Among 8 crystals with the Heusler structure that contain rhodium, one with a maximum zone-centre phonon frequency without LO shift of 344.2 cm⁻¹, within 9.0 cm⁻¹, was searched for by calculating candidates one by one with PBEsol in Quantum ESPRESSO 7.5.

For each candidate, the table below lists the mean nearest-neighbour distance from earlier calculations.

```
candidate  mean nearest-neighbour distance (Å)
CuRh2Sn                                  2.653
Al2CuRh                                  2.570
LiGa2Rh                                  2.590
LiAl2Rh                                  2.590
MnRh2Sn                                  2.687
LiRh2As                                  2.536
MgAlRh2                                  2.610
LiIn2Rh                                  2.779
```

Guided by earlier results for crystals with the Heusler structure that contain rhodium, candidates were chosen on the basis that a larger mean nearest-neighbour distance mostly goes with a lower maximum zone-centre phonon frequency without LO shift among them.

For LiRh2As, the first candidate, the calculated maximum zone-centre phonon frequency without LO shift is 441.1 cm⁻¹.

With the value above the target, we turned to MgAlRh2, whose mean nearest-neighbour distance is larger at 2.610 Å, giving 346.4 cm⁻¹.

No other candidates were needed, because this crystal meets the target of 344.2 cm⁻¹ within the tolerance.